The task: find the biaxial strain in the (100) plane at which Li2SiO3 (Cmc2_1) has an effective hole mass of 2.330 mₑ, give or take 0.010 mₑ. Each trial is an LDA calculation run in VASP. For this exercise, a calculation can be done at -2.4, -1.6, -0.8 and 0 %, but not in between or beyond these values.

As a starting point we take -2.4 %, which gives 2.120 mₑ. We began at one end of the range and got a value below the target. The search can only continue in one direction now. Trying -1.6 % gives 2.187 mₑ. Using a linear estimate through the last two points gives about +0.11 %. The nearest setting is 0 %, and there the value is 2.335 mₑ. The result falls within the tolerance, so the search is finished after three runs.